Pressure and the lattice parameter c of KLaZr2O6 (P4/mmm)

We seek the pressure at which KLaZr2O6 (P4/mmm) has a lattice parameter c of 8.2753 Å, within 0.0060 Å. The answer comes from PBEsol calculations in VASP 6.6.1. The calculations can be done at 0, 2.5, 5 and 10 GPa only.

A first run at 0 GPa gives 8.3057 Å. The value so far is too high. It is known that pressure usually shortens the lattice parameters. The next run therefore used 2.5 GPa and gave 8.2736 Å. This matches the target within the tolerance, so the search ends after two runs. Interpolation between the runs puts an exact value of 8.2753 Å near 2.37 GPa.